The aim of this search is to find which of 11 crystals of space group P3m1 that contain germanium has an elastic constant C12 of 41.00 GPa, within 2.00 GPa. The elastic constant C12 is calculated with PET-MAD-S 1.6 in UPET for one candidate at a time. The following table collects the volume per atom of every candidate, taken from earlier calculations.

```
candidate   volume per atom (Å³)
HgGeBi2                     35.9
ZrSi5Ge3C3                  14.7
MgGeSe2                     26.4
Ta2GeSnC2                   17.1
MgGeN2                      12.0
SiGe11                      22.7
TaVGe                       16.1
Al5GeSn2                    22.4
Ge2SnPb5C4                  22.2
Si5Ge6C                     19.7
Ru3SiGe4                    17.6
```

Earlier results for crystals of space group P3m1 that contain germanium indicate that a larger volume per atom mostly goes together with a lower elastic constant C12. The choice of candidates was based on this.

As a starting point, Ru3SiGe4 is calculated, giving an elastic constant C12 of 88.48 GPa. This is too high, so a crystal with a larger volume per atom is tried next: MgGeSe2, whose volume per atom is 26.4 Å³. It gives 56.71 GPa. Since the result lies above the target, the next candidate should have a larger volume per atom. This is HgGeBi2, with 35.9 Å³, and its calculation gives 40.99 GPa. The result agrees with the target of 41.00 GPa within the tolerance, and the search among the crystals ends here.